Which of these 15 crystals that contain magnesium reaches a density of 7.159 g/cm³? A miss of up to 0.200 g/cm³ is allowed. We compute the density of one candidate after another, using optB88-vdW in CP2K.

The table below gives the known mean atomic mass of each candidate.

| candidate | structure | mean atomic mass (u) |
|---|---|---|
| Mg5ZnO6 | Cmmm | 23.57 |
| MgRh | CsCl type | 63.61 |
| MgAg2 | C2/c | 80.02 |
| Sr3MgO4 | Pm-3m | 43.90 |
| MgAg2 | Cmcm | 80.02 |
| Mg3Au | P6_3/mmc | 67.47 |
| Mg2Cd2TeS3 | R3m | 62.15 |
| MgCdS2 | P4/mmm | 50.21 |
| Mg3ZnSe4 | Pm-3m | 56.77 |
| MgAgN | half-Heusler | 48.73 |
| MgSnO3 | R3m | 38.20 |
| SrMg2Sb2 | P-3m1 | 75.95 |
| MgO | P4/mmm | 20.15 |
| Mg5ZnO6 | P-6m2 | 23.57 |
| YMg | CsCl type | 56.61 |

Earlier results for crystals that contain magnesium show a pattern. Those with a higher mean atomic mass mostly have a higher density. This guides our choice.

The first candidate is Mg5ZnO6 (P-6m2). Its density comes out at 3.372 g/cm³.

This is below the target. Next comes SrMg2Sb2, whose mean atomic mass is higher: 75.95 u. It gives 4.059 g/cm³.

That is too low. So we pick a crystal with a higher mean atomic mass: MgAg2 (C2/c), whose mean atomic mass is 80.02 u. It gives 7.214 g/cm³.

So this crystal is the one sought. We stop here.